Calculations with SevenNet-l3i5 in SevenNet 0.13.0 are used to search 10 crystals of space group Pmma. The target is a mean nearest-neighbour distance of 1.9912 Å, with a tolerance of 0.0300 Å. One candidate is calculated at a time. For every candidate, the mean atomic mass is already known. The table lists it.

\begin{tabular}{lr}
\hline
candidate & mean atomic mass (u) \\
\hline
TaNbC2 & 74.5 \\
LiW & 95.4 \\
Pd2SiGe & 78.4 \\
TaNbO4F2 & 47.0 \\
Sr6GeSnO2 & 74.9 \\
PtMo & 145.5 \\
HfSiO4 & 45.1 \\
HfVN2 & 64.4 \\
Li2BiSbTe4 & 106.9 \\
CuW & 123.7 \\
\hline
\end{tabular}

Earlier results suggest a rule that holds for crystals of space group Pmma. Where the mean atomic mass is higher, the mean nearest-neighbour distance is mostly larger as well. We follow this rule in choosing candidates.

A first calculation, for Sr6GeSnO2, gives a mean nearest-neighbour distance of 2.7361 Å. The result lies above the target. We therefore turn to a crystal with a lower mean atomic mass: HfSiO4, at 45.1 u. Its value is 1.7280 Å. On a linear estimate, the target corresponds to a mean atomic mass of about 52.9 u. The nearest remaining candidate is TaNbO4F2, with a mean atomic mass of 47.0 u. It yields 1.9776 Å. The result matches the target of 1.9912 Å. This crystal is the one sought.